To find the pressure that gives Zn3FeC4 (Immm) a volume per atom of 9.65 Å³ within 0.05 Å³, I ran PBE calculations in SIESTA 5.4.2. The available settings for runs are 0, 4, 8 and 12 GPa, and no others.

The first setting is 0 GPa. The result is 10.23 Å³.

The value so far is too high. Since pressure lowers the volume per atom, the next run was 4 GPa, which gave 9.96 Å³.

A linear estimate through the last two runs gives about 8.6 GPa. 8 GPa is the nearest setting there, with 9.75 Å³.

The last step went the right way but not far enough, so the next run is at 12 GPa, further on. It gives 9.52 Å³.

The search ends without a setting inside the tolerance. 8 GPa and 12 GPa are neighbours, and 9.65 Å³ falls between their results, yet both miss it. 8 GPa comes closest with 9.75 Å³. Interpolating linearly between the two gives about 9.7 GPa for 9.65 Å³.